At which strain along [110] under uniaxial stress does BaF2 (fluorite) reach a volume per atom of 20.09 Å³, within 0.02 Å³? Runs with PBE in SIESTA 5.4.2 answer this. The grid of settings is fixed at -1.5, 0, +1.5 and +3 %, so every run has to use one of these.

Starting at 0 %: 19.87 Å³. As stretching a crystal usually gives it more volume, a value that is too low calls for a step toward +1.5 %. That run gives 19.97 Å³. The last two runs put the target at about +3.3 % on a straight line. The closest setting, +3 %, gives 20.09 Å³. This result is close enough to 20.09 Å³, and the search ends.